We searched among 9 crystals of four elements for one with an effective hole mass of 5.720 mₑ, within 0.300 mₑ, calculating the effective hole mass of one candidate at a time with AM05 in SIESTA. Before these calculations, the crystal structures had been relaxed with PBEsol.

Earlier calculations had given the minimum direct gap for every candidate. These values are collected in the following table.

| candidate | structure | minimum direct gap (eV) |
|---|---|---|
| AlGa3In2P6 | P3m1 | 0.8 |
| K3Mo2IO7 | P6_3/mmc | 2.7 |
| K4TaAlCl12 | R-3m | 1.1 |
| Mg4TeSe2S | P3m1 | 1.6 |
| KYHf2O6 | I-42m | 4.1 |
| K3Mo2BrO7 | P6_3/mmc | 3.0 |
| K3Mo2ClO7 | P6_3/mmc | 3.2 |
| ZrTiPb2O6 | Fm-3m | 2.5 |
| Zn4TeSe2S | P3m1 | 0.5 |

For crystals of four elements, earlier results indicated that a larger minimum direct gap mostly went with a larger effective hole mass. We used this to choose among the candidates.

A first run was made for K3Mo2BrO7, giving 7.944 mₑ.

Since the last result was too high, a candidate with a smaller minimum direct gap was taken. For ZrTiPb2O6 (2.5 eV), 0.438 mₑ was obtained.

According to a straight line through the two latest points, the target corresponded to a minimum direct gap near 2.9 eV. We chose K3Mo2IO7, whose minimum direct gap of 2.7 eV came closest, and obtained 5.715 mₑ.

With the value inside the tolerance around the target of 5.720 mₑ, this crystal was the answer, found after three runs.